The aim is to set the thickness of a film with (110) faces so that ZnTe (zinc blende) reaches an ionisation energy of 5.96 eV, to within 0.01 eV. Calculations with HSE06 in VASP are used for this. Before these calculations, each crystal structure had been relaxed with PBE. Only a fixed set of settings is allowed: 4.4, 6.5, 8.7 and 10.9 Å.

We start at 8.7 Å. The result is 5.77 eV. That is too low. A second point is needed to see the trend. At 10.9 Å the value is 5.73 eV. The value moved away from the target. So we go the other way, to 4.4 Å. This gives 5.95 eV. That lies within the tolerance. The search is complete after three runs.